# Finding the biaxial strain in the (0001) plane at which Mo2Te3Se (P3m1) reaches a target band gap

The question here is the biaxial strain in the (0001) plane at which the band gap of Mo2Te3Se (P3m1) comes to 0.44 eV, within 0.02 eV. It is answered by calculations with rev-vdW-DF2 in VASP. Calculations can be done at -1.2, 0, +1.2 and +2.4 % and at no other setting.

The search begins at 0 %, with a result of 0.56 eV. The result exceeds the target, and a single run gives no direction. A second run at +1.2 % yields 0.44 eV. This agrees with 0.44 eV to within the tolerance, and the search is complete.